Among 10 films with (010) faces that contain molybdenum, a crystal is sought with a surface energy of 3.19 J/m², within a tolerance of 0.04 J/m². The surface energy of each candidate is calculated in turn with PBEsol, using VASP. Earlier calculations provide the mean nearest-neighbour distance for every candidate, as given in the following table.

| candidate | crystal structure | film | mean nearest-neighbour distance (Å) |
|---|---|---|---|
| TaWMo3(010) | Cm | 6.7 Å | 2.662 |
| Ti2TaMo3(010) | Cmmm | 4.6 Å | 2.566 |
| NbMo(010) | Cmmm | 11.4 Å | 2.716 |
| ZrMoP2(010) | Imm2 | 3.4 Å | 2.417 |
| WMo3Si8(010) | Immm | 7.8 Å | 2.522 |
| MoP2(010) | Cmc2_1 | 5.6 Å | 2.280 |
| NbW2MoSi8(010) | Cmmm | 4.0 Å | 2.486 |
| VMo3(010) | Cmmm | 6.6 Å | 2.610 |
| W2Mo3(010) | Fmmm | 6.7 Å | 2.655 |
| WMo(010) | Imma | 4.4 Å | 2.565 |

The choice is guided by a trend in earlier results for films with (010) faces that contain molybdenum: those with a larger mean nearest-neighbour distance mostly show a higher surface energy.

ZrMoP2(010) is calculated first and gives 2.17 J/m². Being too low, this value points to a crystal with a larger mean nearest-neighbour distance. TaWMo3(010), with 2.662 Å, is calculated next and gives 3.29 J/m². A straight line through the last two results places the target at a mean nearest-neighbour distance of about 2.640 Å. Of the remaining candidates, W2Mo3(010) comes closest, with 2.655 Å, and gives 3.39 J/m². The outcome for W2Mo3(010) runs against the guiding tendency and takes the value further from the target. The mean nearest-neighbour distance is therefore an imperfect guide, and the search goes on. Being too high, this value points to a crystal with a smaller mean nearest-neighbour distance. VMo3(010), with 2.610 Å, is calculated next and gives 3.17 J/m². With this value, the crystal meets the target of 3.19 J/m² and the search is complete after four runs.